Sequential PBE+D3(BJ) calculations in CP2K 2026.2 are used to identify, among 8 crystals that contain strontium, a crystal with a minimum direct gap of 1.616 eV within 0.100 eV. Crystal structures were relaxed beforehand with r2SCAN. Known values of mean atomic mass for all candidates are as follows.

```
candidate,structure,mean atomic mass (u)
Sr2MgSn2O7,P-42_1m,45.75
NaSrIn3P4,P-43m,64.33
Ba3SrH6Se12N2,P-6,61.72
Sr3AlAs3,Cmce,73.52
Sr2MgGe2O7,P-42_1m,38.07
Sr2MgSi2O7,P-42_1m,30.64
SrBiClO2,Cmcm,72.81
Sr2MgPb2O7,P-42_1m,60.49
```

Previous results for crystals that contain strontium establish a tendency for the minimum direct gap to be smaller where the mean atomic mass is higher. The search makes use of this. The search starts with Sr2MgSi2O7: 4.918 eV. The next candidate, Ba3SrH6Se12N2, has a higher mean atomic mass of 61.72 u, chosen because the last result was too high. Its result is 0.367 eV. The last value lies below the target. Moving to a lower mean atomic mass, Sr2MgSn2O7 (45.75 u) is calculated, and 2.542 eV is obtained. Since the result is too high, the next candidate has a higher mean atomic mass. Sr2MgPb2O7, with 60.49 u, gives 1.556 eV. The crystal therefore matches the target of 1.616 eV within tolerance, after four runs.